## Which pressure gives TaNbSe5 (Cmcm) the wanted mean nearest-neighbour distance

This exercise finds the pressure giving TaNbSe5 (Cmcm) a mean nearest-neighbour distance of 2.4061 Å, within 0.0020 Å. All runs are PBE calculations in SIESTA. The calculations can be set up for the following settings and no others: 0, 1, 2 and 3 GPa.

At 0 GPa, the first calculation yields 2.4497 Å. The value so far is too high. Since pressure usually brings the atoms closer together, the next run uses 1 GPa. It gives 2.4346 Å. A straight line through the last two runs reaches the target at about 2.9 GPa. The nearest available setting is 3 GPa, which gives 2.4065 Å. The deviation from the target of 2.4061 Å is within the tolerance, so no further runs are needed.